# Worked example: a target formation energy among crystals of space group P4/nbm

Task: search 12 crystals of space group P4/nbm for a formation energy of −0.4018 eV/atom within 0.1000 eV/atom, running PBEsol in VASP for one candidate at a time.

From earlier calculations, the candidates have the following values of volume per atom.

| candidate | volume per atom (Å³) |
|---|---|
| MnFeB | 8.523 |
| PtSn4 | 23.453 |
| Na2SrV4O12 | 14.635 |
| PtPb4 | 26.655 |
| PtBi4 | 27.619 |
| HfSiO4 | 9.484 |
| YTaO4 | 11.913 |
| LaSi6 | 17.616 |
| Cd4Pt | 20.871 |
| VSbO4 | 11.619 |
| HfTiO4 | 10.225 |
| AuBi4 | 28.630 |

For crystals of space group P4/nbm, earlier results show that those with a larger volume per atom mostly have a higher formation energy, so the choice follows volume per atom.

1. The first candidate is HfSiO4, with a formation energy of −3.2059 eV/atom.
2. Too low, so the next pick has a larger volume per atom: PtPb4, 26.655 Å³, giving −0.1280 eV/atom.
3. By a straight line through the last two points, the target needs a volume per atom near 25.128 Å³. PtSn4, with 23.453 Å³, is closest among the rest and yields −0.3243 eV/atom.

This crystal meets the tolerance and ends the search.